Goal: find the pressure at which the density of SiO2 (P3_121) reaches 2.89 g/cm³, within 0.03 g/cm³. Calculations with non-SCC DFTB in DFTB+ answer this. The settings open to us are limited to 0, 2, 4 and 8 GPa.

Starting at 0 GPa: 2.70 g/cm³. Next run: 2 GPa, chosen because the value is too low and pressure raises the density. It gives 2.89 g/cm³. The search ends with this run, as the result lies within the tolerance.